## Searching among crystals that contain hafnium for a given mean nearest-neighbour distance

Among 12 crystals that contain hafnium, which one has a mean nearest-neighbour distance equal to 2.463 Å, to within 0.030 Å? We answer this by calculating the mean nearest-neighbour distance of candidates in turn, using TM in VASP. We start from the following table, which gives the known mean atomic mass of each candidate.

| candidate | mean atomic mass (u) |
|---|---|
| Hf5Se4 (I4/m) | 134 |
| La2MgHfO6 (R-3) | 58 |
| ZrHf3CN3 (Amm2) | 85 |
| Hf2InC (R3m) | 121 |
| Hf2SiSnO8 (Immm) | 53 |
| HfN (rock salt) | 96 |
| HfTaSi (P4/nmm) | 129 |
| HfPd3 (Cu3Au type) | 124 |
| HfTaIr6 (Fm-3m) | 189 |
| HfCu2P2 (P-3m1) | 74 |
| HfIr3 (Cu3Au type) | 189 |
| HfGeO3 (cubic perovskite) | 60 |

Earlier results for crystals that contain hafnium show that those with a higher mean atomic mass mostly have a larger mean nearest-neighbour distance. We use this to guide the choice.

Take ZrHf3CN3 first. Its calculated mean nearest-neighbour distance is 2.256 Å. Too low, so a higher mean atomic mass is wanted. We take HfPd3 (124 u), which yields 2.802 Å. Drawing a straight line through the two most recent results, we expect the target near a mean atomic mass of 100 u. The closest remaining candidate is HfN, at 96 u, which yields 2.253 Å. A straight line through the last two results puts the target at a mean atomic mass of about 107 u. Of the candidates left, Hf2InC (121 u) comes nearest, and it gives 2.466 Å. This crystal is therefore the one we wanted, found after four runs.